### Adjusting biaxial strain in the (0001) plane to reach a target Fermi velocity in ZrWC2 (P-6m2)

At which biaxial strain in the (0001) plane does ZrWC2 (P-6m2) have a Fermi velocity of 2.93 ×10⁵ m/s, to within 0.02 ×10⁵ m/s? Calculations with revPBE in Elk are used to answer this. These results rest on structures relaxed earlier with PBEsol. We can run the calculations at -2, -1, 0, +1 and +2 %, and at no other settings.

At +1 %, the first result is 3.00 ×10⁵ m/s.

That is too high, and one run does not show which way to go, so a second run follows at 0 %. It gives 3.07 ×10⁵ m/s.

Using a straight line through the two latest results gives about +2.0 %, and the run at +2 %, the nearest setting, gives 2.94 ×10⁵ m/s.

This lies within the tolerance, so the search ends here.